# Selection among crystals that contain platinum by mean nearest-neighbour distance

Among 13 crystals that contain platinum, one with a mean nearest-neighbour distance of 2.7413 Å is sought. The tolerance is 0.0400 Å. Calculations run one by one with VASP and PBEsol.

The table gives the known mean atomic mass for every candidate.

| candidate | structure | mean atomic mass (u) |
|---|---|---|
| V6FePt | Pm-3 | 69.6 |
| NaInPtPb | F-43m | 135.0 |
| Ni2PdPt | R3m | 104.7 |
| CePt | CsCl type | 167.6 |
| FePt2 | I4/mmm | 148.7 |
| YPt2Mo | Amm2 | 143.8 |
| CoNiPt2 | P2/m | 126.9 |
| LiPt2Ge | Heusler | 117.4 |
| LiAgPtH2 | C2/c | 62.4 |
| ZnPt3O6 | Cmmm | 74.7 |
| Cu2AgPt | P4/mmm | 107.5 |
| Li2Pt | P6_3/mmc | 69.7 |
| AuPt | R-3m | 196.0 |

For crystals that contain platinum, the mean atomic mass and the mean nearest-neighbour distance tend to rise together. A higher mean atomic mass usually means a larger mean nearest-neighbour distance. The search uses this pattern.

The calculation for LiAgPtH2 comes first. Its mean nearest-neighbour distance is 1.8069 Å.

A result that is too low calls for a higher mean atomic mass. The candidate CePt has 167.6 u. It yields 3.0359 Å.

The last two results, joined by a straight line, suggest a mean atomic mass of about 142.4 u. Among those left, YPt2Mo (143.8 u) is closest, and it gives 2.7616 Å.

The crystal matches the target within the tolerance. No further candidates are needed.